## The effective electron mass of W4SeS7 (P3m1) as a function of the biaxial strain in the (0001) plane

We determine, through calculations with GFN1-xTB in tblite 0.8.0, the biaxial strain in the (0001) plane at which the effective electron mass of W4SeS7 (P3m1) equals 0.605 mₑ within 0.008 mₑ. Because the runs could be performed only at -1, 0, +0.5 and +1 %, the search for the wanted value is restricted to these settings.

The search opens with a run at +0.5 %, which gives 0.585 mₑ. The result lies below the target, and with only one run the direction is unknown, so a second run follows at +1 %, giving 0.571 mₑ.

Drawing a straight line through the last two results places the target near -0.21 %. The run at 0 %, the nearest possible setting, gives 0.604 mₑ. This lies within the tolerance, so the search ends here.